For Cu2O (Pn-3m), the thickness of a film with (111) faces is sought at which the minimum direct gap equals 0.77 eV to within 0.02 eV. The calculations use PBE in VASP. The runs are restricted to the settings 5, 7.5, 10 and 12.4 Å. Intermediate values cannot be computed.

The initial run at 12.4 Å gives a value of 0.45 eV. Since the first run was made at an extreme setting and returned a value that was too low, the search can continue in one direction only. The next run used 7.5 Å and gave 0.55 eV.

The direction was correct but the distance insufficient, so 5 Å is tried next. It yields 0.78 eV. The result lies within the tolerance of the target value, so the search is complete after three runs.